The question now is at which biaxial strain in the (001) plane the mean nearest-neighbour distance of SmRuSi (P4/nmm) reaches 2.6237 Å, to within 0.0010 Å. I answer it with PBEsol calculations in VASP 6.6.1. The runs I have available cover 0, +0.8, +1.6 and +2.4 % and nothing in between.

I begin at +0.8 %, which gives 2.6202 Å.

So far the result is too low, and I know that stretching a crystal usually moves its atoms apart. That points me to +1.6 %. It gives 2.6261 Å.

Between +0.8 % and +1.6 % there is no further setting to try, and the target 2.6237 Å lies between their results. Neither result is within the tolerance. I take +1.6 % as the closest, giving 2.6261 Å, and estimate by a straight line that +1.27 % would hit the target.